Target: a density of 7.00 g/cm³ (tolerance 0.01 g/cm³) for ZrHfSe4 (P-4m2), to be reached by adjusting the pressure. Method WC, code SIESTA. The available settings are 0, 1, 2 and 3 GPa, and runs at any other setting are not possible.

The search begins at 0 GPa, which gives 6.92 g/cm³.

The search moves to 1 GPa, because the value is too low and pressure raises the density. At 1 GPa the result is 7.00 g/cm³.

This is within the tolerance, and the search ends after two runs.